The search covers 9 crystals of three elements. Target: a longitudinal speed of sound of 5.474 km/s, within 0.200 km/s. Each run is one SevenNet-0+D3(BJ) calculation in SevenNet for one candidate. We already have the mean atomic mass for all candidates. They are listed here.

| candidate | mean atomic mass (u) |
|---|---|
| TaBi3O7 (P-1) | 83.6 |
| Sc5AlN6 (C2/m) | 28.0 |
| MgHf2O5 (Cmcm) | 57.7 |
| Ta5NbO15 (P1) | 58.9 |
| AlInO3 (R3) | 38.0 |
| ScInO3 (R3m) | 41.6 |
| GaInO3 (R-3) | 46.5 |
| CdHg4S5 (I-4m2) | 107.5 |
| ScAlO3 (C2/m) | 24.0 |

We use a trend from earlier results. In crystals of three elements, the longitudinal speed of sound is mostly lower when the mean atomic mass is higher.

The first candidate is TaBi3O7. Its longitudinal speed of sound comes out at 4.091 km/s. This is too low. So the next crystal should have a lower mean atomic mass. We take Ta5NbO15, with mean atomic mass 58.9 u. It gives 5.103 km/s. A straight line through the last two results reaches the target at a mean atomic mass near 49.8 u. The closest candidate still left is GaInO3 (46.5 u), which gives 6.218 km/s. A straight line through the last two results puts the target at a mean atomic mass of about 54.8 u. Of the remaining candidates, MgHf2O5 comes nearest (57.7 u). It gives 5.567 km/s. This is the crystal we wanted. It took four runs.